## Li2TaVO6 (R3): finding the right strain along [0001] under uniaxial stress for a target density

This search looks for the strain along [0001] under uniaxial stress that brings the density of Li2TaVO6 (R3) to 5.480 g/cm³ (tolerance 0.004 g/cm³). Calculations use optB88-vdW in SIESTA 5.4.2. The available settings are limited to 0, +1, +2 and +3 %, and the answer must be sought among these.

First run at 0 %: 5.567 g/cm³.
The value so far is too high. Since stretching a crystal usually lowers its density, the next run uses +1 %, which gives 5.538 g/cm³.
Going by a linear estimate, about +3.0 %. The nearest setting is +3 %, giving 5.480 g/cm³.
Close enough to 5.480 g/cm³, so we're done.